Among 9 crystals of space group P3m1, we seek one whose transverse speed of sound is 2.3 km/s, within 0.1 km/s. Calculations with PET-MAD-S 1.6 in UPET check the candidates one at a time.

Here are the candidates with their mean atomic mass, which is already known.

<table>
<tr><th>candidate</th><th>mean atomic mass (u)</th></tr>
<tr><td>Al6AsP5</td><td>33</td></tr>
<tr><td>InCuSe2</td><td>84</td></tr>
<tr><td>YSc2In3N6</td><td>51</td></tr>
<tr><td>Zn2CdHgS4</td><td>72</td></tr>
<tr><td>TaVN2</td><td>65</td></tr>
<tr><td>Mg3Cd3Te5Se</td><td>94</td></tr>
<tr><td>LiCuBrCl</td><td>46</td></tr>
<tr><td>Mg2Hg4Se3S3</td><td>99</td></tr>
<tr><td>TaMo2CN2</td><td>69</td></tr>
</table>

For crystals of space group P3m1, earlier results point one way. When the mean atomic mass is higher, the transverse speed of sound is mostly lower. That helps decide which candidate to try.

The first candidate is YSc2In3N6. Its transverse speed of sound comes out at 4.0 km/s.

To bring the value down, we need a higher mean atomic mass. InCuSe2 has 84 u and gives 1.8 km/s.

A linear estimate puts the ideal mean atomic mass at about 76 u. Among those left, Zn2CdHgS4 is nearest with 72 u. It gives 2.0 km/s.

That is too low. So the next crystal should have a lower mean atomic mass. We pick TaVN2, with 65 u. It gives 2.3 km/s.

That matches the target of 2.3 km/s. The search ends here, after four runs.